Tuning the mean nearest-neighbour distance of Ag (fcc) through the thickness of a film with (001) faces

To see where the mean nearest-neighbour distance of Ag (fcc) comes to 2.827 Å within 0.001 Å, I varied the thickness of a film with (001) faces and calculated each case with PBEsol in GPAW 26.7.0. I can't choose the setting freely. The runs can be done at 4.1, 6.1, 8.1 and 10.1 Å and at no other values.

At 6.1 Å, the first result was 2.839 Å. That is too high, and from one run I couldn't tell which way to go, so I tried 4.1 Å next. It gave 2.827 Å. Close enough to the target, so I stopped here.